For BaSe (rock salt), the minimum direct gap depends on the pressure. The aim is a minimum direct gap of 1.956 eV, within 0.030 eV. We calculate it with PBEsol in CP2K. Only the settings 0, 2, 4 and 8 GPa can be computed. Values between them are not available.

The first setting is 0 GPa. It gives 2.227 eV. The value from the first run is too high. That run used the outermost setting, so nothing lies further in that direction. We therefore turn to 2 GPa, and obtain 2.091 eV. On a linear estimate, the target lies at about 4.0 GPa. The nearest setting we can use is 4 GPa. There the value is 1.962 eV. This is within the tolerance. No further run is needed.